## Searching crystals of four elements for a target volume per atom

Here the question is which of 10 crystals of four elements gives a volume per atom of 14.5 Å³. A deviation of 0.7 Å³ is allowed. The volume per atom is calculated candidate by candidate, using PBEsol in SIESTA. The table lists the mean atomic mass of each candidate. These values are already known.

\begin{tabular}{lrr}
\hline
candidate & structure & mean atomic mass (u) \\
\hline
Sr2NbRuO6 & I4/m & 46.5 \\
CsKICl & P4/mmm & 83.6 \\
Ca3Ag3BiP2 & P-6 & 79.4 \\
ScCuSO & R3m & 39.1 \\
ZnAl4CdSe8 & C2 & 65.5 \\
ZrPt2SnS8 & C2/m & 71.4 \\
ScGaIn2O6 & R3 & 44.0 \\
Hg4Te2SeS & Cm & 146.1 \\
GaNi2Cu2Ag3 & Pmmm & 79.7 \\
Al3GaTe2S4 & Cm & 53.4 \\
\hline
\end{tabular}

For crystals of four elements, earlier results link two properties. When the mean atomic mass is higher, the volume per atom is mostly larger. The search follows this trend.

1. Start with Al3GaTe2S4. The calculation gives 25.0 Å³.
2. The result is above the target. A crystal with a lower mean atomic mass is needed. ScCuSO has a mean atomic mass of 39.1 u, and it gives 14.5 Å³.

This crystal meets the target of 14.5 Å³. The search is complete.